## Finding the pressure at which In5Sb3As2 (R3m) reaches a given volume per atom

We searched for the pressure that brings the volume per atom of In5Sb3As2 (R3m) to 31.829 Å³ within 0.070 Å³, using PET-OMAD-S in UPET 0.3.1. The calculations are limited to 0, 0.5, 1 and 2 GPa.

Starting at 0 GPa, we obtain 32.015 Å³.

The current value is too high. Pressure lowers the volume per atom, so 0.5 GPa is the next choice, and it gives 31.675 Å³. No available setting reaches 31.829 Å³ within tolerance. It lies between the results for the neighbours 0 GPa and 0.5 GPa, of which 0.5 GPa is closer, with 31.675 Å³. A straight line between them gives about 0.27 GPa.